The question was what share of Hf replaced by Nb brings the lattice parameter c of ZrHfCN (P3m1) to 5.5090 Å, give or take 0.0040 Å. I searched for the answer with PBE in the unnamed plane-wave code. Any run I do has to be at one of 0, 33.3, 66.7 and 100 %, as no other settings are possible.

I started at 0 % and got 5.5400 Å. The value from my first run was too high, and that run had used the last setting available in that direction. That left one side only, so I tried 66.7 % and got 5.4875 Å. A straight line through the last two runs reaches the target at about 39 %. The nearest setting I could use was 33.3 %, and it gave 5.5113 Å. That falls within the tolerance, so I did not need further runs. It took three runs in all.

For reference, this table lists every run from above in the order it was made.

```
share replaced (%)   c (Å)
0                   5.5400
66.7                5.4875
33.3                5.5113
```